Target: work function = 3.60 eV ± 0.05 eV. Candidates: 15 films that contain silicon. Method: r2SCAN in the unnamed plane-wave code, one candidate per run.

Earlier calculations give the following values of mean nearest-neighbour distance for the candidates.

| candidate | crystal structure | film | mean nearest-neighbour distance (Å) |
|---|---|---|---|
| CoNiSi2(010) | Pmc2_1 | 23.0 Å | 2.25 |
| NiSi2(110) | fluorite | 13.5 Å | 2.29 |
| Pt2Si3(0001) | P6_3/mmc | 18.1 Å | 2.44 |
| LaCu2Si2(100) | I4/mmm | 8.3 Å | 2.51 |
| W2Si3Ge(010) | Amm2 | 11.5 Å | 2.54 |
| CoSi2(110) | fluorite | 9.4 Å | 2.28 |
| Ta2Ni5Pd5Si5Ge3(100) | – | 8 Å, Ta at the surface | 2.36 |
| RuSi(110) | CsCl type | 4.1 Å | 2.45 |
| PdPtSiGe(010) | Pmc2_1 | 18.3 Å | 2.44 |
| CoIrSiGe(001) | P2_1 | 4.7 Å | 2.30 |
| BaPt4Si4(100) | I4/m | 4.2 Å | 2.46 |
| Zr2Hf13Si10(101) | – | 8 Å, Zr at the surface | 2.60 |
| ScNbSi2(010) | Pmc2_1 | 15.6 Å | 2.53 |
| TiSi2(001) | Fddd | 17.0 Å | 2.51 |
| ZrTaIr2Si2(100) | Pmn2_1 | 3.9 Å | 2.48 |

For films that contain silicon, earlier results indicate that the work function is mostly smaller where the mean nearest-neighbour distance is larger. The search uses this as a guide. The first candidate is LaCu2Si2(100), with a work function of 3.86 eV. Too high. Next: Zr2Hf13Si10(101), with a larger mean nearest-neighbour distance (2.60 Å). Result: 3.63 eV. This is the crystal sought. The search is complete after two runs.